Among 10 crystals of three elements, one with a minimum direct gap of 1.06 eV (within 0.20 eV) is sought. Candidates are calculated one after the other with HSEsol in the unnamed plane-wave code. All structures were relaxed with r2SCAN before these calculations were carried out.

The following table lists the mean atomic mass of the candidates, which is known beforehand.

```
candidate	structure	mean atomic mass (u)
Zn3TeS2	P3m1	64.6
TiZnO3	R-3	32.2
Ca3Ta2O8	R-3m	46.9
HfGe3O8	I4/mmm	43.7
AlBiO3	I4/mcm	56.8
CdGeAs2	I-42d	83.7
GaAlN2	C2/m	31.2
AlGa2N3	C2/m	34.7
MgZnO2	C2/m	30.4
TiSi2O6	C222	22.2
```

Earlier results for crystals of three elements indicate that those with a higher mean atomic mass mostly have a smaller minimum direct gap, and the choice was guided by this.

1. Starting with Ca3Ta2O8, a value of 5.56 eV is found.
2. To bring the result down, CdGeAs2 was tried, having a higher mean atomic mass of 83.7 u. It gives 0.37 eV.
3. To bring the result up, Zn3TeS2 was tried, having a lower mean atomic mass of 64.6 u. It gives 1.14 eV.

This crystal is thus the one that was sought, found after three runs.